**The share of W replaced by Nb needed for a chosen volume per atom in Ta3W5 (Pmmm)**

Target: a volume per atom of 17.65 Å³ for Ta3W5 (Pmmm), with a tolerance of 0.07 Å³. We vary the share of W replaced by Nb and calculate each case with PET-OMat-S in UPET. Only 0, 20, 60, 80 and 100 % are possible settings for a run here.

Run one, at 0 %: 16.84 Å³.

The first run used a setting at the end of the range. Its result was too low. Only settings on one side remain. The next run uses 60 %. It gives 17.64 Å³.

That lands within the tolerance around the target 17.65 Å³, and we stop.